At which share of Sn replaced by Ti does the bulk modulus of SnO2 (I4_1/amd) reach 120.78 GPa, within 3.00 GPa? MACE-MPA-0 calculations in MACE answer this. Only 0, 25, 75 and 100 % are available as settings for the runs.

The first run, at 25 %, gives 141.41 GPa. The result lies above the target. To find the direction, we run at 100 %, which yields 175.91 GPa. The value drifts away from the target, so we switch to 0 %. The result is 119.78 GPa. We accept this result, since it falls within the tolerance around the target 120.78 GPa. The search ends after three runs. Interpolating between the runs, exactly 120.78 GPa would occur at about 1.2 %.